# Finding the pressure that gives PdO2 (rutile) a desired density

At which pressure does the density of PdO2 (rutile) come to 6.879 g/cm³, within a tolerance of 0.010 g/cm³? To answer this, a series of PBE calculations was run in Quantum ESPRESSO. Calculations are available only at 0, 2, 4 and 8 GPa, so the answer can be given only in terms of these settings.

At 0 GPa, the initial run produces 6.811 g/cm³. The value obtained so far is too low, and since pressure raises the density, the next run was placed at 2 GPa, which gave 6.885 g/cm³. This falls within the tolerance around the target of 6.879 g/cm³, so the search closes after two runs.